# Locating the biaxial strain in the (001) plane at which AlRu (CsCl type) attains a given strain normal to the plane

At which biaxial strain in the (001) plane does the strain normal to the plane of AlRu (CsCl type) come to 1.45 %, to within 0.30 %? This question is addressed through PBE calculations carried out in ABINIT. The runs are restricted to -3, -1.5, +1.5 and +3 %, and no other settings are available.

The initial run was made at +3 % and produced -2.53 %.

Because a crystal that is stretched in a plane usually gets thinner across it, a value that is too low indicates which side of the range to pursue. The run at -1.5 % was chosen on that basis and yields 1.43 %.

The tolerance is met, and the search is accordingly closed.